Search over pressure for a target mean nearest-neighbour distance of ZrSnSe4 (P-4m2)

The aim was to find the pressure at which the mean nearest-neighbour distance of ZrSnSe4 (P-4m2) reached 2.6711 Å, within 0.0020 Å. This was answered with PBE calculations in VASP 6.6.1. No runs were possible between or beyond the listed settings, which were 0, 1, 2, 3 and 4 GPa.

The first run, at 0 GPa, gave 2.6863 Å. With the value so far too high, the search moved to the side indicated by the physics, because pressure usually brings the atoms closer together. The run at 2 GPa gave 2.6707 Å.

That met the target of 2.6711 Å within the tolerance, so the search stopped. By interpolation, 2.6711 Å itself corresponded to about 1.95 GPa.